**Control of the strain normal to the plane of WO3 (P6/mmm) through the biaxial strain in the (11-20) plane**

To find the biaxial strain in the (11-20) plane that gives WO3 (P6/mmm) a strain normal to the plane of -0.369 % within 0.080 %, I ran a series of PBEsol calculations with the unnamed plane-wave code. Only a fixed set of settings could be run, namely -2.4, -1.2, +1.2 and +2.4 %.

The first run, at -2.4 %, gave 0.809 %. It is known that a crystal that is stretched in a plane usually gets thinner across it. Because the current value was too high, this pointed to +1.2 % as the next setting, and the run there gave -0.368 %. This is within the tolerance, so the search ended there after two runs.